**Finding the strain along [111] under uniaxial stress that gives BaTiO3 (cubic perovskite) a target uniaxial stress**

Using PET-OMAD-S in UPET, I searched for the strain along [111] under uniaxial stress that gives BaTiO3 (cubic perovskite) a uniaxial stress of -9.386 GPa, within 0.900 GPa. I could only run the calculations at -3, -1.5, +1.5 and +3 %.

At -1.5 %, the first result is -4.615 GPa.

So far the result is too high, and more stretching needs more tensile stress. I therefore tried -3 % next and got -9.466 GPa.

This falls within the tolerance, so I ended the search.

Between the runs, interpolation gives about -2.98 % for exactly -9.386 GPa.